### Tuning the volume per atom of BiSb3Te6 (R3m): a search over strain along [1-100] under uniaxial stress

The volume per atom of BiSb3Te6 (R3m) is calculated at several values of strain along [1-100] under uniaxial stress with PET-OMat-S+D3(BJ) in UPET 0.3.1, until it reaches 32.18 Å³ to within 0.02 Å³. Calculations are available only at -3.6, -2.4, -1.2 and 0 %.

At 0 %, the first calculation gives 32.42 Å³.

At this stage the result is too high. It is known that stretching a crystal usually gives it more volume, so the search moved to −2.4 %, which gave 32.18 Å³.

This lies within the tolerance, so the search ends here.